A lattice parameter b of 8.459 Å, within 0.010 Å, was sought for Al5Ga3Sb4As4 (Cm) by varying the share of Ga replaced by In. All runs were performed with PBEsol in the unnamed code. Results can be obtained at 0, 33.3, 66.7 and 100 %, and at no other settings.

A first run was made at 66.7 % and gave 8.536 Å. As the value was too high and the direction of change was not yet known, a second run was made at 100 %. It gave 8.601 Å. A linear estimate from the last two runs places the target near 27 %. The run was made at 33.3 %, the closest setting available, and gave 8.465 Å. With this, the target was reached to within the tolerance after three runs in total.